Finding the strain along [100] under uniaxial stress that gives Nb6C5 (C2/m) a desired density

We next determine the strain along [100] under uniaxial stress that gives Nb6C5 (C2/m) a density of 7.458 g/cm³, within 0.010 g/cm³, through a series of PBE calculations in SIESTA. Runs are available at -2.4, -1.2, 0, +1.2 and +2.4 % and at no other settings.

A first run at -1.2 % returns 7.606 g/cm³. The value so far is too high. Since stretching a crystal usually lowers its density, the next run moved to 0 %, which gave 7.558 g/cm³.

From a straight line through the last pair of results, the target should be reached near +2.5 %. The nearest setting available to us is +2.4 %, and it yields 7.460 g/cm³. This is close enough to 7.458 g/cm³ to satisfy the tolerance, and the search stops at this point.

The following table brings together each of these runs in the order they were made.

```
strain (%)  density (g/cm³)
-1.2                  7.606
0                     7.558
2.4                   7.460
```